**Finding the pressure at which ZrTiPd2Sn2 (P-4m2) attains a chosen maximum zone-centre phonon frequency without LO shift**

The aim here is to find at which pressure the maximum zone-centre phonon frequency without LO shift of ZrTiPd2Sn2 (P-4m2) comes to 226.3 cm⁻¹, within 1.0 cm⁻¹. I answer this with PBE calculations in CP2K. Calculations can be carried out only at the following settings: 0, 2, 4 and 6 GPa.

I began at 0 GPa and obtained 213.0 cm⁻¹.
My first run, at an end of the range of settings, fell short of the target. With every remaining setting on one side of it, I continued with 2 GPa and obtained 219.7 cm⁻¹.
A straight line through the last two runs reaches the target at about 4.0 GPa. The nearest available setting is 4 GPa, which gave 226.1 cm⁻¹.
The result agrees with the target within the tolerance, and the search was complete after three runs.